Calculations with PBEsol in VASP were used to establish at which strain along [001] under uniaxial stress the volume per atom of TiAl3 (I4/mmm) comes to 15.658 Å³, with a tolerance of 0.010 Å³. Of all conceivable settings, runs are possible only at -0.8, 0, +0.8 and +1.6 %.

Starting at +1.6 % gave 15.749 Å³. It is known that stretching a crystal usually gives it more volume. Because the current value is too high, 0 % was chosen next, and it yielded 15.572 Å³. A linear estimate from the last two results places the target near +0.78 %. The closest available setting is +0.8 %, which gave 15.659 Å³. The target of 15.658 Å³ is thereby met within the tolerance, and the search was stopped.